Matching a target formation energy within a set of crystals that contain zirconium

Goal: a formation energy of −1.02 eV/atom, within 0.09 eV/atom. Candidates: 12 crystals that contain zirconium. Method: r2SCAN in the unnamed code, one candidate per run. Each candidate's mean nearest-neighbour distance has been calculated before. The values are listed below.

\begin{tabular}{lrr}
\hline
candidate & structure & mean nearest-neighbour distance (Å) \\
\hline
ZrAlCu2 & Heusler & 2.686 \\
ZrHfGe2O8 & C2/m & 1.925 \\
Zr2PtSnS8 & C2/m & 2.475 \\
ZrTaCo4Si4 & Cmmm & 2.333 \\
La2Zr2O7 & Fd-3m & 2.170 \\
Zr2Sn3O10 & Cmmm & 2.071 \\
ZrAu & P4/nmm & 2.873 \\
ZrTaWMoSi8 & P2 & 2.523 \\
ZrHf3Si4Se2S2 & I4mm & 2.626 \\
Zr2Ge2SeO & P4mm & 2.563 \\
Zr2TiPtSi4 & Pm & 2.536 \\
ScZrAg3Hg3 & Pm & 2.913 \\
\hline
\end{tabular}

For crystals that contain zirconium, a larger mean nearest-neighbour distance mostly means a higher formation energy. We use this to choose the next candidate.

The first candidate is Zr2TiPtSi4. Its formation energy comes out at −0.70 eV/atom. Too high. We move to a smaller mean nearest-neighbour distance and pick Zr2PtSnS8, whose mean nearest-neighbour distance is 2.475 Å. This gives −1.08 eV/atom. This crystal meets the target of −1.02 eV/atom. The search ends after two runs.